At which pressure does the Fermi velocity of AlIr (CsCl type) equal 4.566 ×10⁵ m/s, within 0.020 ×10⁵ m/s? The question is answered by PBE calculations in CP2K. No settings other than 0, 2.5, 5 and 10 GPa are accessible to calculation.

Starting at 0 GPa, the calculation gives 4.480 ×10⁵ m/s.

The value from the first run was too low, and that run already used an extreme setting. So the search can only go one way. 5 GPa comes next and gives 4.671 ×10⁵ m/s.

A straight line through the last two runs reaches the target at about 2.3 GPa. The nearest available setting, 2.5 GPa, gives 4.577 ×10⁵ m/s.

As this is within the tolerance of the target value, no further runs were made. The search required three runs.

The table below lists each run in the sequence in which it was performed.

```
pressure (GPa),mean Fermi velocity (×10⁵ m/s)
0,4.480
5,4.671
2.5,4.577
```